This section finds the biaxial strain in the (0001) plane that gives SiGe7Sn4 (P3m1) a density of 5.35 g/cm³. The tolerance is 0.01 g/cm³. GFN1-xTB calculations in tblite are used. The available settings are -1.6, -0.8, 0, +0.8 and +1.6 %. No other settings can be run.

At 0 %, the first run gives 5.25 g/cm³. So far the value is too low. We know that stretching a crystal usually lowers its density. The search therefore moves to -1.6 % and obtains 5.35 g/cm³. This is within the tolerance, so the search ends.